### Search among crystals of space group Pmn2_1 for a given formation energy

Among 13 crystals of space group Pmn2_1, we look for one with a formation energy of -0.4075 eV/atom, to within 0.0400 eV/atom. Candidates are calculated one after another with PBE+D3(BJ) in VASP 6.6.1. From earlier calculations, the mean nearest-neighbour distance of every candidate is known. The values are:

| candidate | mean nearest-neighbour distance (Å) |
|---|---|
| BiSbS2Br2 | 2.718 |
| WMoTe2SeS | 2.548 |
| InAuAsCl | 2.506 |
| W2SeS3 | 2.428 |
| WMoSe4 | 2.542 |
| Sb2S2IBr | 2.682 |
| TiMoTe4 | 2.731 |
| Bi2IClO2 | 2.484 |
| NbAsO4 | 1.853 |
| Al2PCl | 2.251 |
| SnO | 2.153 |
| WTe2 | 2.747 |
| InAuSbCl | 2.598 |

Earlier results for crystals of space group Pmn2_1 show that those with a larger mean nearest-neighbour distance mostly have a higher formation energy. This guides the choice of the next candidate.

For Sb2S2IBr, the first candidate, the calculated formation energy is -0.5803 eV/atom.

The value is below the target. The next candidate, WTe2, has a larger mean nearest-neighbour distance of 2.747 Å and yields -0.0823 eV/atom.

A line through the last two points meets the target at a mean nearest-neighbour distance of about 2.705 Å. BiSbS2Br2, with 2.718 Å, lies closest and yields -0.6800 eV/atom.

Since the value is below the target, we move to a larger mean nearest-neighbour distance and take TiMoTe4, whose mean nearest-neighbour distance is 2.731 Å. The result is -0.3990 eV/atom.

With -0.3990 eV/atom, TiMoTe4 fulfils the condition after four runs.